This memo records a search for the biaxial strain in the (100) plane at which Cu2ZnSnSe4 (I-4) has a volume per atom of 22.63 Å³, within 0.01 Å³, using PBEsol in VASP 6.6.1. Runs are available only at the following settings: -0.5, 0, +0.5 and +1 %.

A first calculation at 0 % returns 22.71 Å³.

Value so far: too high. Known behaviour: stretching a crystal usually gives it more volume. Next setting: -0.5 %, result 22.63 Å³. The target of 22.63 Å³ is met within tolerance, and the search stops here.